At what pressure does MgAlInO4 (R3m) attain a lattice parameter a of 3.304 Å, to within 0.002 Å? Calculations with PET-OMat-S in UPET 0.3.1 are used to answer this. Calculations are available only at the following settings: 0, 2, 4 and 6 GPa.

The first run, at 0 GPa, gives 3.318 Å. So far the value is too high. It is known that pressure usually shortens the lattice parameters. The search therefore moves to 4 GPa, and the result is 3.291 Å. A linear estimate from the last two runs places the target near 2.1 GPa. The closest setting available is 2 GPa, which yields 3.304 Å. This agrees with the target of 3.304 Å within the tolerance, and the search ends after three runs.